**Bulk modulus across crystals of four elements: a search for a target value**

We search among 12 crystals of four elements for one with a bulk modulus of 108 GPa within 6 GPa, computing one candidate at a time with PBEsol in VASP. Before the search starts, we list the formation energy of each candidate from earlier calculations.

```
candidate    structure  formation energy (eV/atom)
Ba2NiMoO6        Fm-3m                      −2.293
AlGa2AsP2         Imm2                      −0.416
CaMg2BiP          P3m1                      −0.711
Al2GaSbP2         Imm2                      −0.331
Sc2AlGaO6        P-6m2                      −3.087
LiSiBS4            I-4                      −0.768
ScZrCo4Si4        Cmmm                      −0.874
SrCaMg2O8          P-1                      −1.878
Al3CuAs2Se2      P-4m2                      −0.509
LaYP2O8          I-4m2                      −3.118
InAuPdSb          P3m1                      −0.339
MgZr2As3Cl      P4/mmm                      −0.955
```

Among crystals of four elements, a higher formation energy has mostly gone together with a lower bulk modulus in earlier results, and the search makes use of this. We begin with LiSiBS4 and find 48 GPa. This is too low, so we take a crystal with a lower formation energy next: SrCaMg2O8, whose formation energy is −1.878 eV/atom. It gives 109 GPa. With its value inside the tolerance around the target of 108 GPa, this crystal completes the search after two runs.